Mean nearest-neighbour distance of PdTe (NiAs type) as a function of shear strain between [1-100] and [0001]

This section determines the shear strain between [1-100] and [0001] at which PdTe (NiAs type) has a mean nearest-neighbour distance of 2.806 Å, within 0.001 Å, using SevenNet-0 in SevenNet 0.13.0. At present, runs can be set up at 0, +0.75, +1.5 and +2.25 % only.

At +2.25 %, the first run gives 2.798 Å. Because the opening run already used the outermost setting and came out too low, the search could move in one direction only. The next run used +1.5 %, with the result 2.806 Å. With this, the search is complete after two runs.